**Finding a match in minimum direct gap among crystals that contain aluminium**

Among 11 crystals that contain aluminium, I looked for one with a minimum direct gap of 1.89 eV, give or take 0.09 eV. Each candidate was calculated separately with PBEsol in ABINIT.

These are the mean nearest-neighbour distance values from earlier calculations, one per candidate:

```
candidate                  mean nearest-neighbour distance (Å)
Al2MoO6 (P-31m)                                         1.8975
ScAl2GaO6 (Imm2)                                        1.8769
AlInCu2O4 (P2/m)                                        1.8793
Al2InSb2As (I-4m2)                                      2.6108
NbAlC2 (P6_3mc)                                         2.0244
Al7GaN8 (Pmm2)                                          1.9001
ScAlInN3 (P3m1)                                         2.1693
TaAlO4 (Cmmm)                                           1.9390
InAlSb2 (F-43m)                                         2.7125
AlBiO3 (cubic perovskite)                               2.0319
YAl4BN6 (P3m1)                                          1.8391
```

The earlier results for crystals that contain aluminium point to a trend: a larger mean nearest-neighbour distance mostly goes along with a smaller minimum direct gap. That's what guides the choice here. Starting with ScAl2GaO6, the calculated minimum direct gap is 2.70 eV. Since the result is above the target, I picked a crystal with a larger mean nearest-neighbour distance, AlBiO3 with 2.0319 Å, and got 1.92 eV. It's within the tolerance, so this is the one. Total: two runs.